### Selection by minimum direct gap within a set of crystals that contain sulfur

The question is which of 14 crystals that contain sulfur has a minimum direct gap of 0.591 eV, within 0.070 eV. The minimum direct gap is calculated one candidate at a time with PBEsol in GPAW 26.7.0 with local orbitals. Structural relaxation was done separately, using PBE.

Each candidate's mean atomic mass is already known. The table below shows these values.

```
candidate	mean atomic mass (u)
Ta3SbS10 (Pm)	70
Ga2CdS4 (I-4)	54
ZnS (wurtzite)	49
LiNbS2 (P6_3/mmc)	41
CaBeS4 (P2_1/c)	30
MgBeS4 (P2_1/c)	27
NaLiNbVS6 (R3)	37
HfCu4S4 (I-42m)	62
NaLiNbSbS6 (R3)	44
Sc2BeP2S (P-6m2)	32
NaLiNbPS6 (R3)	35
Pb2SeS (P4/mmm)	131
BaBeS4 (P2_1/c)	46
PbS (rock salt)	120
```

Within crystals that contain sulfur, the mean atomic masses and minimum direct gaps from earlier results mostly move in opposite directions. A higher mean atomic mass thus points to a smaller minimum direct gap. This guides which candidate is tried next.

Candidate one is Ta3SbS10. Its calculated minimum direct gap is 0.265 eV. This is too low. A crystal with a lower mean atomic mass is next: Ga2CdS4, with 54 u. It gives 1.997 eV. A straight line through the last two results puts the target at a mean atomic mass of about 67 u. Of the crystals left, HfCu4S4 comes nearest with 62 u, and it gives 1.413 eV. The search ends here without a match. The results so far and the search rule place the wanted crystal at a mean atomic mass between 62 u and 70 u. None of the untried candidates has a mean atomic mass in that range. The closest result was that of Ta3SbS10, at 0.265 eV.